Which biaxial strain in the (100) plane gives Zr2NiPtSi4 (Pm) the wanted volume per atom

The goal is to find the biaxial strain in the (100) plane at which the volume per atom of Zr2NiPtSi4 (Pm) comes to 16.52 Å³, give or take 0.03 Å³. The tool for this is PET-OMat-S, run in UPET. The calculations could be run only at -1.5, 0, +1.5 and +3 %.

A first run at 0 % returns 16.08 Å³. A known effect guides the next step: stretching a crystal usually gives it more volume. The value so far is too low. So the search moves to +1.5 %. That run gives 16.28 Å³. Following a straight line through the last two points leads to about +3.3 %. The nearest setting on offer is +3 %, and it yields 16.54 Å³. It lies within the tolerance of the target. No further run is needed.

All of the calculations described so far appear below. They are listed in the order they were run.

```
strain (%)	volume per atom (Å³)
0	16.08
1.5	16.28
3	16.54
```